At which pressure does the density of YNbO4 (P-4m2) come to 6.00 g/cm³, within 0.02 g/cm³? We run SevenNet-l3i5 calculations in SevenNet to find out. We restrict the search to 0, 3, 6 and 12 GPa, since the setup allows runs at these settings only.

We start at 12 GPa and get 6.18 g/cm³. The result so far is too high. Since pressure raises the density, the search moves to 6 GPa, which gives 6.00 g/cm³. The result matches 6.00 g/cm³ within the tolerance, and the search stops after two runs.